This memo describes a search among 8 crystals that contain germanium for a crystal whose minimum direct gap is 6.00 eV, within 0.10 eV. Each candidate is calculated in turn with PBEsol in the unnamed code. Earlier calculations give the shortest interatomic distance of each candidate, as listed below.

```
candidate     structure  shortest distance (Å)
Mg2Ge      antifluorite                  2.756
GeSe           GeS type                  2.559
ZnGeO3              R-3                  1.881
ZnGeP2     chalcopyrite                  2.334
RbGeBr3          P2_1/m                  2.480
GeF4              I-43m                  1.701
Ge2Sb2Te5         P-3m1                  2.948
BaAg2GeS4         I-42m                  2.224
```

Earlier results for crystals that contain germanium show that those with a larger shortest interatomic distance mostly have a smaller minimum direct gap. This guides the choice of candidates. The first candidate is ZnGeP2, and its minimum direct gap comes out at 1.24 eV. The result is below the target. We therefore move to a crystal with a smaller shortest interatomic distance, namely GeF4 (1.701 Å), which gives 6.06 eV. This crystal meets the requirement, and the search ends here.